For BaSi2 (CdI2 type), the density of states near the Fermi level depends on the thickness of a film with (11-20) faces. The aim is to find the setting that gives 0.536 states/eV per atom within a tolerance of 0.010 states/eV per atom, and r2SCAN calculations in VASP 6.6.1 are used for this. The calculations were performed on structures previously relaxed with PBE. Only a limited set of settings is available for the calculations, namely 6.1, 8.2, 10.2 and 12.2 Å.

The search is begun at 8.2 Å, where 0.316 states/eV per atom is found. The value falls short of the target, but one run does not show which way to go. A further run at 12.2 Å is made, and 0.257 states/eV per atom is obtained. The last step went the wrong way, so the setting is moved to the other side, to 6.1 Å. This gives 0.538 states/eV per atom. The result agrees with the target within the tolerance, so the search is stopped after three runs.